Calculations with PBEsol, performed in VASP, are used to locate the biaxial strain in its plane at which ZrPtSn2Se8 (single layer) has an electron affinity of 5.56 eV, within 0.01 eV. Within this study, a crystal can be computed at 0, +0.75, +1.5 and +2.25 % only.

A first calculation at 0 % yields 5.47 eV.

The search began at the very edge of the available settings, and that first result fell short. The next step was therefore +0.75 %, and it produced 5.52 eV.

On a linear estimate from the last two runs, the target lies near +1.35 %. The nearest setting on offer is +1.5 %, with a result of 5.56 eV.

That is close enough to the target of 5.56 eV, so the search stops after three runs.